Matching a wanted elastic constant C33 among crystals of space group P6_3/mmc

This search runs through 12 crystals of space group P6_3/mmc, one PET-OMat-S calculation in UPET 0.3.1 at a time, until an elastic constant C33 of 430.2 GPa, within 10.0 GPa, turns up. Earlier work has calculated the mean nearest-neighbour distance for all candidates. The table lists them.

```
candidate  mean nearest-neighbour distance (Å)
CuAgN                                     2.21
Zr2VC                                     2.46
Y                                         3.56
Al2Re                                     2.55
YNbN2                                     2.29
Sc2GaFe3                                  2.59
Nb2Co3Ni                                  2.50
ScReC2                                    2.19
Hf2AlN                                    2.42
GdCrGe3                                   2.61
NiIrSi                                    2.41
ScMoC2                                    2.20
```

For crystals of space group P6_3/mmc, earlier results link the two properties in opposite directions: where the mean nearest-neighbour distance is larger, the elastic constant C33 is mostly lower. That pattern steers the search. The search starts with Sc2GaFe3. Its elastic constant C33 is 173.2 GPa. Too low. We turn to ScReC2, whose mean nearest-neighbour distance is smaller at 2.19 Å, and obtain 481.8 GPa. A linear estimate from the last two results points to a mean nearest-neighbour distance near 2.26 Å. The closest candidate left is YNbN2, at 2.29 Å, which yields 426.8 GPa. With that, the search finds its crystal and ends.